At which pressure does the density of Hf2SiC (R-3m) reach 10.79 g/cm³, within 0.02 g/cm³? PBE calculations in VASP answer this. Calculations are available only at the following settings: 0, 2, 4 and 8 GPa.

At 2 GPa, the first run yields 10.68 g/cm³. The result is too low, and because pressure raises the density, the next setting is 4 GPa. It yields 10.80 g/cm³. The result meets the target of 10.79 g/cm³ within the tolerance, so no further run is needed. The search took two runs.